Tuning the density of SnO2 (Fd-3m) through the strain along [110] under uniaxial stress

To find the strain along [110] under uniaxial stress at which SnO2 (Fd-3m) attains a density of 5.43 g/cm³, within 0.01 g/cm³, we performed a series of SevenNet-0 calculations with SevenNet. Since runs are possible only at -3.6, -2.4, -1.2 and 0 %, the answer is restricted to these values.

The search started from 0 %, which gives a value of 5.40 g/cm³. It is known that stretching a crystal usually lowers its density. As the current result was too low, this pointed to -1.2 % as the next setting, and the run there gave 5.43 g/cm³. This value lies within the tolerance, so the search was complete after two runs.